This search uses PBEsol in Quantum ESPRESSO to find the pressure at which Tl3AsS3 (R3m) reaches a mean nearest-neighbour distance of 2.580 Å within 0.001 Å. Only a fixed set of settings is available for the runs, namely 0, 0.5, 1 and 1.5 GPa.

Our first calculation is at 0 GPa. The result is 2.587 Å. The result so far is too high. Since pressure usually brings the atoms closer together, the next setting should lie on the side that corrects this, so we ran 0.5 GPa, which gave 2.584 Å. Assuming the result changes linearly through the last two runs, the target lies at about 1.17 GPa. Using the nearest possible setting, 1 GPa, we obtain 2.579 Å. That is close enough to the target of 2.580 Å, and no further runs were needed. In total the search took three runs.